Screening crystals that contain rhodium for a target volume per atom

The question is which of 11 crystals that contain rhodium has a volume per atom of 10.420 Å³, within 0.100 Å³. The volume per atom is calculated one candidate at a time with LDA in VASP 6.6.1.

The known mean atomic mass of each candidate is given in the following table.

```
candidate     structure  mean atomic mass (u)
CuRh2            I4/mmm                    90
CoRh2O4          spinel                    47
TaRhW2           P4/mmm                   163
TiAl2Rh            P3m1                    51
Rh2WMo           P4/mmm                   121
HfRhP      half-Heusler                   104
HfRh3        Cu3Au type                   122
MgRh          CsCl type                    64
Al2CoRh          P4/mmm                    54
LaRhO3             Pnma                    58
NiCuRh2              Cm                    82
```

Within crystals that contain rhodium, the mean atomic masses and volumes per atom from earlier results mostly rise together. A higher mean atomic mass thus points to a larger volume per atom. This guides which candidate is tried next.

The calculation for MgRh comes first. It yields 14.215 Å³.

The value is above the target. The next candidate needs a lower mean atomic mass. CoRh2O4 has 47 u and gives 10.398 Å³.

This is the crystal that was looked for. No further candidates need to be checked.